## Shear modulus among crystals that contain titanium

Here the target is a shear modulus of 96.84 GPa, within 6.00 GPa. There are 11 crystals that contain titanium to choose from. We work through them one at a time with PET-MAD-S 1.6 in UPET. Each candidate's formation energy is already known from earlier work. Here they are.

```
candidate,formation energy (eV/atom)
Ti3Mo3C2N4 (P3m1),-0.913
HfTi7Si8 (Pm),-0.801
TiMoSi2Ge2 (F222),-0.342
HfTi2VN4 (Pmm2),-1.726
TiAlCuW (F-43m),0.118
Ti4GeC3 (P-43m),-0.082
Hf4TiN5 (I4/mmm),-1.916
ZrHf2TiN4 (Pmm2),-1.933
Ti2RuMo (P4/mmm),-0.470
Zr2HfTiSi8 (Cm),-0.593
ZrHfTiN3 (P3m1),-1.943
```

For crystals that contain titanium, earlier results link formation energy and shear modulus. Where the formation energy is higher, the shear modulus is mostly lower. That steers the search.

First up is Ti4GeC3, with a result of 20.03 GPa. This is below the target. Next comes Ti3Mo3C2N4, whose formation energy is lower: -0.913 eV/atom. It gives 172.43 GPa. Drawing a straight line through the last two results suggests a formation energy of about -0.501 eV/atom. Next is Ti2RuMo, which comes nearest with -0.470 eV/atom. It returns 66.04 GPa. The last two results, joined by a straight line, point to a formation energy of roughly -0.598 eV/atom. Next: Zr2HfTiSi8 (-0.593 eV/atom), result 92.69 GPa. This crystal meets the target of 96.84 GPa. The search is complete.